The aim is to find the biaxial strain in the (11-20) plane at which the band gap of ZrSi4GeN8 (R3m) reaches 1.287 eV, to within 0.009 eV. This is answered with PBE calculations in VASP 6.6.1. It should be borne in mind that the workflow permits runs at -1, 0, +1 and +2 % alone.

A first calculation at 0 % returns 1.351 eV. That is too high, but which way to go is not yet known from one run. A trial at +2 % gives 1.181 eV. On a linear estimate from the two most recent runs, the target lies near +0.8 %. A run at +1 %, the nearest available setting, gives 1.287 eV. This is within tolerance of the target, so the search ends here.